Crystals of space group P3m1 screened by bulk modulus

Which of 12 crystals of space group P3m1 had a bulk modulus of 91.03 GPa, to within 4.00 GPa, was determined by calculating one candidate at a time with MACE-MPA-0+D3(BJ) in MACE 0.3.16.

The following table gives the mean nearest-neighbour distance of the candidates, as found in earlier calculations.

| candidate | mean nearest-neighbour distance (Å) |
|---|---|
| Mg2ZnTe2S | 2.588 |
| Ga3In5S8 | 2.471 |
| GaAlP2 | 2.362 |
| LaAlTe3 | 2.814 |
| GaAlSb2 | 2.654 |
| Ga3In5Se8 | 2.595 |
| GaAlAs2 | 2.457 |
| MgZnCdO3 | 2.011 |
| Ga3In5Te8 | 2.710 |
| GaTlSeS | 2.537 |
| Al5InP6 | 2.374 |
| Mg3Zn4CdO8 | 1.987 |

In earlier results for crystals of space group P3m1, those with a larger mean nearest-neighbour distance had mostly shown a lower bulk modulus. The candidates were selected on this basis. Calculation began with GaAlAs2, whose bulk modulus came out at 82.37 GPa. The result fell short of the target, and Al5InP6, whose mean nearest-neighbour distance was 2.374 Å, was chosen for its smaller mean nearest-neighbour distance. It gave 90.49 GPa. This was the crystal that had been looked for, and the search ended.